## Band gap of MgZnSe2 (P6_3mc) as a function of biaxial strain in the (0001) plane

Target: a band gap of 2.35 eV for MgZnSe2 (P6_3mc), to within 0.02 eV. Variable: biaxial strain in the (0001) plane. Calculations: HSE06@PBE, GPAW. Lattice parameters and atomic positions come from an earlier relaxation with PBE. Calculations are available only at 0, +1.2, +2.4 and +3.6 %.

The search begins at 0 % with a result of 2.49 eV. The value from the first run, taken at the outermost setting, was too high. This left one side of the range open, and +2.4 % was tried next, with the result 2.19 eV. A straight line through the last two runs reaches the target at about +1.1 %. The nearest available setting is +1.2 %, which gives 2.35 eV. This satisfies the tolerance for the target value 2.35 eV, and the search ends after three runs.